**Finding the pressure that gives TlPbI2Br (Pmmm) a chosen minimum direct gap**

For TlPbI2Br (Pmmm), the minimum direct gap depends on the pressure. The search seeks a minimum direct gap of 1.09 eV, within 0.01 eV. The calculations use CP2K 2026.2 with PBEsol. Runs can be made at 0, 0.5, 1, 1.5 and 2 GPa only.

The first run, at 0 GPa, gives 1.20 eV. A result that is too high at an extreme setting leaves settings on one side only. The search therefore continued with 1 GPa. This run gave 1.12 eV. A straight line through the last two runs reaches the target at about 1.38 GPa. The nearest available setting is 1.5 GPa. It gives 1.09 eV. This is within the tolerance, and the search ended.